# Locating a prescribed mean nearest-neighbour distance among crystals that contain tantalum

This section reports on a search among 12 crystals that contain tantalum for one with a mean nearest-neighbour distance of 2.1563 Å, with a tolerance of 0.0200 Å. Each candidate is calculated in turn with MACE-MPA-0+D3(BJ) in MACE 0.3.16. The known values of mean atomic mass for the candidates are collected in the table below.

\begin{tabular}{lr}
\hline
candidate & mean atomic mass (u) \\
\hline
Li2TaVO6 (R-3) & 34 \\
Na3TaSb2O9 (P-3m1) & 42 \\
Ba2TaGaN4 (P4mm) & 73 \\
KNaTa2O6 (R3) & 52 \\
NaTaSe3 (R3c) & 88 \\
Ca2TaGaN4 (P4mm) & 48 \\
Ta3SbO10 (Pm) & 59 \\
CaTaBiO6 (F-43m) & 58 \\
Sr2TaGaN4 (P4mm) & 60 \\
Sc2TaNbN4O2 (Amm2) & 45 \\
MgTaNbO6 (P4\_2nm) & 44 \\
TaNb3Sb4 (Cm) & 118 \\
\hline
\end{tabular}

Within crystals that contain tantalum, earlier results suggest that the mean nearest-neighbour distance is mostly larger where the mean atomic mass is higher. The candidates are chosen with this in mind.

The search started from Sr2TaGaN4, for which the calculated mean nearest-neighbour distance is 2.1007 Å.

The last result is too low, so a crystal with a higher mean atomic mass was taken next: Ba2TaGaN4, with a mean atomic mass of 73 u. It gave 2.1527 Å.

This crystal meets the requirement, and the search is accordingly closed.